The band gap of KAg2PS4 (I-42m) as a function of pressure

The question here: at what pressure does the band gap of KAg2PS4 (I-42m) reach 0.949 eV, within 0.009 eV? We answer it with PBEsol+D3 calculations in SIESTA. Only the settings 0, 2, 4 and 6 GPa can actually be computed here.

The first run, at 0 GPa, gives 1.002 eV. We started at the edge of the range and landed too high. From here the search can only go one way, so we try 4 GPa. This gives 0.907 eV.

Going by a straight line through the two latest runs, the target sits at about 2.2 GPa. We run at 2 GPa and obtain 0.949 eV. That meets the target, so we stop after three runs.

Here are all of these runs together, in the order in which we did them.

```
pressure (GPa)  band gap (eV)
0                       1.002
4                       0.907
2                       0.949
```